At which strain along [010] under uniaxial stress does the volume per atom of Pb4TeSeS2 (Cmmm) reach 28.887 Å³, within 0.050 Å³? I ran PBEsol calculations in VASP to find out. The runs are limited to the following settings: -2, -1, 0, +1 and +2 %.

Run 1 at 0 % comes out at 28.386 Å³. The value so far is too low. Since stretching a crystal usually gives it more volume, the next run goes to +2 %, which gives 28.874 Å³. That is within the tolerance, so the search stops here.